Calculations with PBE+D3(BJ), performed in VASP, were used to establish at which biaxial strain in the (0001) plane the mean nearest-neighbour distance of Ga3InTe2Se2 (P3m1) came to 2.570 Å within a tolerance of 0.001 Å. Only the settings -2.4, -1.6, -0.8 and 0 % were accessible to the calculations.

At 0 %, the initial calculation yielded 2.580 Å.

The current value was too high, and because stretching a crystal usually moves its atoms apart, the search turned to the side this implied. At -1.6 % the result was 2.569 Å.

This value satisfied the tolerance set for the target, and the search finished after two runs in total.